The question was which of 15 crystals of three elements has a band gap of 3.7 eV, within 0.2 eV. I calculated the band gap one candidate at a time with LDA in GPAW. All structures had been relaxed beforehand with PBEsol. The mean atomic mass was already known for every candidate, as listed below.

| candidate | structure | mean atomic mass (u) |
|---|---|---|
| MnAlCo2 | I4/mmm | 49.9 |
| KCoO2 | R-3m | 32.5 |
| Cu4AgIr | Pm | 92.4 |
| LiScO2 | R-3m | 21.0 |
| Fe2HgS4 | spinel | 62.9 |
| LaGaO3 | cubic perovskite | 51.3 |
| SrZnF4 | P4/mmm | 38.2 |
| Ga3As2P | P3m1 | 65.0 |
| In4SbAs3 | Amm2 | 100.7 |
| La2ScIn9 | P-3m1 | 113.0 |
| Na2PtH4 | I4/mmm | 35.0 |
| ZnCdTe2 | P3m1 | 108.2 |
| Na3NbO8 | I-42m | 24.2 |
| Al2SbP | P-4m2 | 51.7 |
| Al2In3As5 | Imm2 | 77.3 |

Among crystals of three elements, a higher mean atomic mass has mostly gone with a smaller band gap in earlier results. That steered which candidate I picked next.

I started with Cu4AgIr, which gave 0.0 eV. The value was below the target. Going to a lower mean atomic mass meant LiScO2, at 21.0 u, which gave 3.8 eV. This one fits, and the search ended after two runs.